**Setting the band gap of H3C4S2NO (P-1) by varying the pressure**

The question is this. At which pressure does the band gap of H3C4S2NO (P-1) reach 0.899 eV, within 0.030 eV? Calculations with LDA in CP2K 2026.2 will answer it. The crystal structures had been relaxed beforehand with HSE06+D3. Only the settings 0, 2, 4 and 6 GPa can be computed. Values between them are not available.

A first calculation at 0 GPa yields 1.158 eV.

The value from the first run is too high. That run used the outermost setting, so nothing lies further in that direction. We therefore turn to 2 GPa, and obtain 0.897 eV.

The result is close enough to 0.899 eV. The search is complete after two runs.

By interpolation, the setting for exactly 0.899 eV is about 1.98 GPa.